## Setting the mean nearest-neighbour distance of TiNbMoN3 (Amm2) by biaxial strain in the (001) plane

This search finds the biaxial strain in the (001) plane that gives TiNbMoN3 (Amm2) a mean nearest-neighbour distance of 2.1788 Å, within 0.0010 Å. Each run is an r2SCAN calculation in VASP. Only the settings -1.6, -0.8, 0, +0.8 and +1.6 % can be computed.

Run one, at 0 %: 2.1708 Å. So far the result is too low. Because stretching a crystal usually moves its atoms apart, the search moves to +0.8 %. The result there is 2.1753 Å. Drawing a straight line through the last two points puts the target near +1.42 %. At +1.6 %, the nearest available setting, the value is 2.1782 Å. The target is reached at +1.6 % with 2.1782 Å, after three runs in total.